The aim was to find the share of Ca replaced by Mg that brings the density of CaF2 (fluorite) to 3.303 g/cm³, within 0.009 g/cm³. I calculated it with PBEsol in Quantum ESPRESSO 7.5. Calculations are possible at 0, 25, 50, 75 and 100 % only, and at no other setting.

I started at 100 %, which gives 3.453 g/cm³. The first run was at an extreme setting and gave a value that was too high. Only settings on one side of it remain, so I continued with 75 %, which gives 3.388 g/cm³. The linear estimate from the last two runs is about 42 %. I used 50 %, the nearest setting available, and it gives 3.345 g/cm³. A straight line through the last two runs reaches the target at about 26 %. The nearest setting available is 25 %, which gives 3.306 g/cm³. I accepted this value, since it lies within the tolerance, and made no further runs.